To find the pressure at which SiGe (Cm) has a lattice parameter a of 13.0002 Å (within 0.0040 Å), I ran a series of PBEsol calculations with GPAW. We can run the calculation at 0, 0.5, 1 and 1.5 GPa and at no other setting.

The search begins at 0 GPa, which gives 13.0267 Å. The value so far is too high, and since pressure usually shortens the lattice parameters, the next setting to try is 1 GPa, which gives 12.9750 Å. A linear estimate from the last two results points to roughly 0.51 GPa. Running at 0.5 GPa, the nearest setting to that, gives 13.0006 Å. That falls within the tolerance, so no further runs are needed.